Among 10 crystals of four elements, the aim was to find one with a minimum direct gap of 0.56 eV within 0.10 eV. The minimum direct gap was calculated for one candidate at a time with WC in SIESTA. The following table gives the mean atomic mass of each candidate, which was available beforehand.

```
candidate,mean atomic mass (u)
Lu2ScAlO6 (C2/m),51.79
AlGaAu2S4 (I-4),77.36
NaSbSeO (R3m),59.93
Zn3HgSe2S2 (Amm2),77.35
Y3ZnTlP4 (P-43m),73.37
ZnPbSeS (P3m1),95.90
Ba2LaTaO6 (C2/m),69.05
CaHfO2F2 (R3m),48.09
TiSnPb2O6 (Amm2),67.70
NaLiCu2Te2 (P-3m1),68.70
```

For crystals of four elements, previous results indicated that a higher mean atomic mass was mostly accompanied by a smaller minimum direct gap. This trend was used to choose the next candidate. The initial candidate, Lu2ScAlO6, gave a minimum direct gap of 3.80 eV. The value was above the target. A crystal with a higher mean atomic mass, AlGaAu2S4 at 77.36 u, was calculated next and yielded 0.49 eV. With this result, the crystal that was looked for had been found.